## Screening crystals that contain germanium for a chosen effective hole mass

Among 11 crystals that contain germanium, we look for one whose effective hole mass equals 1.109 mₑ to within 0.080 mₑ. The effective hole mass is calculated with LDA in CP2K 2026.2, one candidate after another. The following table summarises the band gap for all candidates, as obtained in earlier calculations.

<table>
<tr><th>candidate</th><th>band gap (eV)</th></tr>
<tr><td>MgZnGeSnO6 (R3)</td><td>2.51</td></tr>
<tr><td>SiGe (P-3m1)</td><td>0.44</td></tr>
<tr><td>ZrGe3O8 (C2/m)</td><td>2.13</td></tr>
<tr><td>Si3Ge2CN8 (Pm)</td><td>1.69</td></tr>
<tr><td>In2Ge2O7 (C2/m)</td><td>2.10</td></tr>
<tr><td>ZrGePb2N4 (Cm)</td><td>1.67</td></tr>
<tr><td>SiGe9 (R3m)</td><td>0.41</td></tr>
<tr><td>GeSnO2 (P4mm)</td><td>0.39</td></tr>
<tr><td>MgZnSiGeP4 (I-4)</td><td>1.29</td></tr>
<tr><td>MgTi2GeO6 (R3)</td><td>1.47</td></tr>
<tr><td>Si5Ge2SnC4 (R3)</td><td>0.58</td></tr>
</table>

Our choice is guided by earlier results for crystals that contain germanium, in which a larger band gap mostly went along with a larger effective hole mass.

Our first choice is In2Ge2O7, for which we obtain 1.218 mₑ.

This is too high, so a crystal with a smaller band gap is chosen next: Si3Ge2CN8, with a band gap of 1.69 eV. It gives 1.094 mₑ.

For Si3Ge2CN8 we obtain 1.094 mₑ, which meets the target of 1.109 mₑ, and we stop after two runs.